At which pressure does the volume per atom of LiNbO3 (R-3c) reach 10.369 Å³, within 0.030 Å³? Calculations with PBEsol in Quantum ESPRESSO 7.5 answer this. For this question the available settings are 0, 3, 6 and 9 GPa, and the answer must be drawn from among them.

The first run, at 0 GPa, gives 10.586 Å³. It helps here to recall that pressure lowers the volume per atom. The value obtained so far is too high, so the next run uses 3 GPa, on the side this indicates, and yields 10.388 Å³. The target of 10.369 Å³ is thus met within the tolerance, and the search ends.